# Setting the mean nearest-neighbour distance of GaAs (zinc blende) by adjusting the thickness of a film with (110) faces

Problem: find the thickness of a film with (110) faces for which the mean nearest-neighbour distance of GaAs (zinc blende) is 2.4481 Å, within 0.0004 Å. Method: calculations with MACE-MPA-0+D3(BJ), carried out in MACE 0.3.16. The available settings are 6.1, 10.2, 14.2 and 18.3 Å, and no other values can be run.

Starting at 10.2 Å, we obtain 2.4453 Å.

Too low so far. To learn which way the value moves, we make a second run at 6.1 Å, which gives 2.4397 Å.

The direction was wrong, so we go to the other side and run at 18.3 Å. The result is 2.4480 Å.

The search is therefore complete after three runs, with the result within the tolerance.